For VWN2 (Pmm2), the strain along [001] under uniaxial stress giving a mean nearest-neighbour distance of 2.101 Å (within 0.001 Å) is determined by r2SCAN calculations in GPAW. Calculations are available only at -2.4, -1.6, -0.8 and 0 %.

The first run, at 0 %, gives 2.119 Å. The current value is too high, and stretching a crystal usually moves its atoms apart. The search therefore moves to -0.8 %, which yields 2.115 Å. The last step went the right way but not far enough, so -1.6 % is next. It gives 2.108 Å. Fitting a straight line to the last two runs puts the target near -2.40 %. At -2.4 %, the nearest available setting, the result is 2.101 Å. The result meets the target of 2.101 Å within tolerance, so the search stops here, after four runs.